## Matching a target extinction coefficient at 193 nm among crystals of three elements

This search uses r2SCAN in VASP to calculate the extinction coefficient at 193 nm of 15 crystals of three elements, one at a time, until one comes to 2.5 within 0.1.

Here is the minimum direct gap for each candidate, taken from earlier calculations.

| candidate | minimum direct gap (eV) |
|---|---|
| Zr3HfO8 (I-42m) | 4.76 |
| TiGeO3 (cubic perovskite) | 2.46 |
| RbCdF3 (cubic perovskite) | 5.51 |
| Cu2GeS3 (Cc) | 0.45 |
| Mg5ZnO6 (P-6m2) | 3.48 |
| AlCuO2 (P6_3/mmc) | 2.87 |
| CdSiP2 (P-4m2) | 0.83 |
| YAlO3 (cubic perovskite) | 4.04 |
| Ti3Bi4O12 (I4/mmm) | 2.77 |
| NaNbO3 (P4mm) | 3.06 |
| Mg3ZnSe4 (P-43m) | 2.81 |
| CaWS4 (I4_1/a) | 1.21 |
| Ba2SnO4 (I4/mmm) | 3.76 |
| Al2TeS2 (I4_1md) | 3.27 |
| LaInO3 (cubic perovskite) | 2.67 |

Previous results for crystals of three elements point to a simple pattern. Where the minimum direct gap is larger, the extinction coefficient at 193 nm is mostly lower, and the search follows that.

For the first candidate, Zr3HfO8, the calculated extinction coefficient at 193 nm is 1.0.

Too low, so the next pick has a smaller minimum direct gap. That is TiGeO3, at 2.46 eV, and it comes out at 2.5.

That is a match, which ends the search after two runs.